## The minimum optical phonon frequency across crystals that contain hydrogen and the search for a chosen value

This section seeks, among 8 crystals that contain hydrogen, a crystal whose minimum optical phonon frequency equals 111 cm⁻¹ to within 3 cm⁻¹, with each candidate calculated in turn using r2SCAN+D3(BJ)-ATM as implemented in the unnamed plane-wave code.

The search can draw on the mean atomic mass, known for every candidate and set out in the table below.

```
candidate,structure,mean atomic mass (u)
Ca2H3NO6,P-62m,16.10
Ca2AsH3O6,P-62m,21.17
Ca2PH3O6,P-62m,17.51
Li4AsH,I4_1/a,17.28
Te2H16C11,P-1,13.91
H16Se2C11,P-1,10.56
KLaZnH6,P3m1,27.72
CdH2O2,P-3m1,29.28
```

Earlier results for crystals that contain hydrogen show that those with a higher mean atomic mass mostly have a higher minimum optical phonon frequency, and this trend guides the choice of candidates. The first crystal calculated is Ca2PH3O6, which gives 93 cm⁻¹. The result is too low, so a candidate with a higher mean atomic mass is needed, and Ca2AsH3O6, at 21.17 u, gives 60 cm⁻¹. This result for Ca2AsH3O6 departs from the expected trend and moves away from the target, a sign that other factors besides the mean atomic mass play a part. The search is therefore continued. Because the value is below the target, KLaZnH6 is tried next, since its mean atomic mass of 27.72 u is higher. It returns 112 cm⁻¹. It follows that this is the crystal being looked for, found after three runs.